### Adjusting biaxial strain in the (0001) plane to reach a set mean nearest-neighbour distance for Zr2Ti2MoC5 (R3m)

Calculations with MACE-MPA-0 in MACE 0.3.16 serve to determine the biaxial strain in the (0001) plane at which Zr2Ti2MoC5 (R3m) reaches a mean nearest-neighbour distance of 2.2416 Å, within 0.0020 Å. The accessible settings are limited to -1.5, 0, +1.5 and +3 %, and no intermediate values can be run.

At 0 %, the first run gives 2.2262 Å. Physically, stretching a crystal usually moves its atoms apart. The value so far being too low, the next run uses +3 % and produces 2.2594 Å.

Next, a linear estimate through the last two runs gives about +1.4 %, so the run is made at +1.5 %, the nearest available. It gives 2.2429 Å. This meets the target of 2.2416 Å within the tolerance, and no further runs are needed after three runs.